At which biaxial strain in the (001) plane does the volume per atom of TiSn3Se7S (Pm) come to 24.567 Å³, within a tolerance of 0.010 Å³? This is established through calculations with rev-vdW-DF2 using VASP 6.6.1. Calculations can be performed only at the following settings: -2.4, -1.6, -0.8 and 0 %.

The search begins at 0 %, where the result is 24.734 Å³. The result so far is too high. The relation that stretching a crystal usually gives it more volume determines the side on which the search continues, and the calculation at -1.6 % yields 24.571 Å³. The value falls within the accepted tolerance, which brings the search to an end after two runs.